**A target surface energy among films that contain silicon**

The task is to find which of 10 films that contain silicon has a surface energy of 2.03 J/m², within 0.05 J/m². The surface energy is calculated for one candidate at a time, with SevenNet-0 in SevenNet 0.13.0. Each candidate has already had its mean nearest-neighbour distance calculated, and these earlier results are summarised below.

```
candidate         crystal structure    film  mean nearest-neighbour distance (Å)
RuSi(110)                 CsCl type   8.2 Å                                2.438
BaSiN2(001)                    Cmce   3.8 Å                                1.887
Si2GeC(10-10)                P6_3mc  14.7 Å                                2.020
CoNiSi3Ge(11-20)                R3m   7.6 Å                                2.314
CoNiSi2(001)                   P2_1  17.9 Å                                2.310
CoNiSi4(11-20)                 R-3m   5.7 Å                                2.279
ZrWSi2(010)                  Pmc2_1   5.0 Å                                2.561
WMo2Si6(001)                   C222  13.2 Å                                2.527
Si3SnC2(11-20)                 P3m1   5.3 Å                                1.957
Ta2WSi6(001)                   C222  13.0 Å                                2.552
```

Earlier results for films that contain silicon show that those with a larger mean nearest-neighbour distance mostly have a higher surface energy, and we use this to guide the choice of the next candidate.

The search starts with Si2GeC(10-10), for which the result is 0.38 J/m².

That is too low, so the next candidate should have a larger mean nearest-neighbour distance: ZrWSi2(010), with 2.561 Å, which gives 2.00 J/m².

This crystal satisfies the target of 2.03 J/m², which ends the search.